For CdS (wurtzite), which biaxial strain in the (10-10) plane gives an in-plane stress of -1.469 GPa, within 0.200 GPa? I find out by running PBEsol calculations in VASP 6.6.1. Runs are available at -2, -1, +1 and +2 % and at no other setting.

The first calculation is at +2 %. It gives 1.621 GPa. With the value too high, I look at what we know: more stretching needs more tensile stress. This points me to -1 %, and that run gives -0.796 GPa.

Drawing a straight line through the last two results, I expect the target near -1.8 %. I run the closest available setting, -2 %, and get -1.577 GPa. This is within the tolerance of the target, so I stop here after three runs.

For reference, I collect every run from the steps above in the following table, in the order in which they were made.

```
strain (%)  in-plane stress (GPa)
2                           1.621
-1                         -0.796
-2                         -1.577
```